Among 11 sheets that contain tin, which one has an electron affinity of 2.9 eV, within 0.1 eV? Calculations with rev-vdW-DF2 in Quantum ESPRESSO check one candidate at a time. We already have the band gap of each candidate from earlier calculations. They are listed below.

| candidate | form | band gap (eV) |
|---|---|---|
| MoSnO5 | 2 layers | 2.36 |
| NbSn2BiO6 | single layer | 2.81 |
| HfSnS4 | single layer | 0.27 |
| GeSn2Se6 | single layer | 0.45 |
| SnPbCl2O2 | single layer | 2.10 |
| Sn2SbS2I3 | 2 layers | 0.96 |
| SnBiSbTe4 | turned 180°, Te over Sb | 0.49 |
| PtSnSe2S2 | 3 layers | 0.87 |
| HfSnO3 | 2 layers | 2.62 |
| SnPb2O3 | 2 layers | 1.38 |
| ZrSn3S8 | single layer | 0.66 |

For sheets that contain tin, those with a larger band gap mostly have a smaller electron affinity. This guides the choice. The first candidate is PtSnSe2S2. Its electron affinity comes out as 5.0 eV. The result is above the target. We pick a crystal with a larger band gap. This is MoSnO5, at 2.36 eV. It gives 6.1 eV. The result for MoSnO5 moved away from the target. This goes against the rule of thumb. So the band gap is not all that counts. The search goes on. To bring the value down, we pick a crystal with a larger band gap, NbSn2BiO6 at 2.81 eV. It gives 2.9 eV. This is the crystal we were looking for.